Crystals that contain tellurium selected by density

Which of 11 crystals that contain tellurium has a density of 4.398 g/cm³, to within 0.200 g/cm³? The density is obtained candidate by candidate from PBEsol calculations in GPAW. For each candidate, the mean atomic mass is available in advance:

```
candidate      structure  mean atomic mass (u)
TaCu3Te3Se           R3m                   104
Ir3Te5Se              Cm                   144
MnCd2Te3              Cm                   110
LuTe           NiAs type                   151
GaTe           rock salt                    99
Ba2TeSe           P4/mmm                   120
Ge2BiSbTe2Se3         Cm                   108
CaMgTe4           P2_1/c                    96
CuTeCN            P6_3mc                    54
Zn3HgTe3S           P3m1                   101
Zn2TeSe              R3m                    84
```

Among crystals that contain tellurium, a higher mean atomic mass has in earlier results mostly gone together with a higher density, and the selection follows this relation.

1. The initial calculation, for Zn3HgTe3S, yields 6.208 g/cm³.
2. A result above the target calls for a crystal with a lower mean atomic mass. The next candidate, Zn2TeSe (84 u), gives 5.601 g/cm³.
3. This is too high, so a crystal with a lower mean atomic mass is taken next: CuTeCN, whose mean atomic mass is 54 u. It gives 3.969 g/cm³.

The search ended without a match. The results so far and the rule that guided the search place the wanted crystal at a mean atomic mass between 54 u and 84 u, but none of the untried candidates lies in that range. The closest result was that of CuTeCN, at 3.969 g/cm³.